Worked exercise: searching crystals of three elements for a given band gap

Among 14 crystals of three elements, one with a band gap of 2.07 eV, within 0.20 eV, is to be found. Candidates are calculated one by one with HISS in the unnamed code. The crystal structures used here had been relaxed beforehand with HSE06.

The table below lists the candidates with their mean atomic mass, which is already known.

| candidate | mean atomic mass (u) |
|---|---|
| Ba2HfSe4 (I4/mmm) | 109.86 |
| Sc2TeS2 (Immm) | 56.33 |
| SrGeF6 (Fm-3m) | 34.28 |
| ZnMoO4 (P2/c) | 37.55 |
| Ti3Pb2O8 (C2/m) | 52.77 |
| Co2As2O7 (C2/m) | 34.52 |
| YNbO4 (I4_1/a) | 40.97 |
| ZnCd5Se6 (C2) | 91.77 |
| SrB2C2 (I4/mcm) | 26.65 |
| Ag2SiSe3 (Cmc2_1) | 80.12 |
| MgNiO3 (R-3) | 26.20 |
| Mg2Cd3Te5 (I-4m2) | 102.38 |
| Pb7Se2S5 (C2/m) | 126.33 |
| ScVO4 (I4_1/a) | 26.65 |

Earlier calculations on crystals of three elements show that the band gap mostly decreases as the mean atomic mass increases. This rule, which we apply only to crystals of three elements, guides the choice.

1. For the first candidate, ZnCd5Se6, we obtain a band gap of 1.31 eV.
2. This is too low, so we turn to a crystal with a lower mean atomic mass: Ag2SiSe3, with 80.12 u. It gives 2.03 eV.

Since this crystal meets the target, the search is finished after two runs.